We want to know the biaxial strain in the (0001) plane for which the band gap of Al2GaInO6 (P-3m1) comes to 2.37 eV within 0.02 eV. Calculations with LDA, carried out in SIESTA 5.4.2, will tell us. All calculations start from structures that were relaxed with PBE in a previous step. You are limited to the settings -0.8, 0, +0.8 and +1.6 %, and no runs can be made at values in between.

A first run at +0.8 % gives a value of 2.27 eV. Because the result is too low and a single run says nothing about the direction, we add a run at +1.6 %. The result is 2.16 eV. If we draw a straight line through the two most recent results, it meets the target near +0.07 %. We therefore run at 0 %, the closest setting we can use, and get 2.38 eV. Since the value now falls within the tolerance, no further runs are needed, and the search finishes after three runs.